The question considered here is at which biaxial strain in the (0001) plane the strain normal to the plane of Ni4Si3Ge (R3) reaches -1.441 %, to within 0.300 %. It is answered by calculations with r2SCAN in VASP 6.6.1. The available settings are restricted to -2.4, -1.2, +1.2 and +2.4 %, and no intermediate values can be computed.

At -2.4 %, the starting point, the result is 2.661 %. The value obtained so far is too high. Since a crystal that is stretched in a plane usually gets thinner across it, the next run is made at +1.2 %, which gives -1.279 %. The result is thus close enough to the target, and the search is complete after two runs.